### Which share of Ta replaced by Hf gives Ta (bcc) the right lattice parameter a

The question here is at which share of Ta replaced by Hf the lattice parameter a of Ta (bcc) reaches 3.3211 Å, within 0.0007 Å. We'll answer it with PBE calculations in VASP. We can only run it at 0, 1.85, 3.12 and 6.25 %, so those are the settings to pick from.

We start at 3.12 % and get 3.3258 Å. That's too high, and from one run we can't tell which way to go, so we try 0 %. It gives 3.3187 Å. From a straight line through the last two runs, the target should be around 1.1 %. We run at 1.85 %, the nearest available setting, and get 3.3213 Å. So we're within the tolerance, and that ends the search.